# Search over biaxial strain in the (10-10) plane for a chosen volume per atom of MgZn5O6 (P31m)

Target for MgZn5O6 (P31m): a volume per atom of 11.82 Å³, within 0.02 Å³. I vary the biaxial strain in the (10-10) plane and calculate each setting with PBEsol in VASP 6.6.1. The settings available to me are -1, 0, +1 and +2 %, and no others.

The first setting I try is 0 %. Result: 11.86 Å³. Stretching a crystal usually gives it more volume. With the current value too high, that points me to -1 %, and the run there gives 11.76 Å³. Between -1 % and 0 % there is no further setting to try. Their results bracket 11.82 Å³, but neither falls within the tolerance. I note 0 % as the closest, with 11.86 Å³, and a linear estimate of about -0.4 % for where 11.82 Å³ would be reached.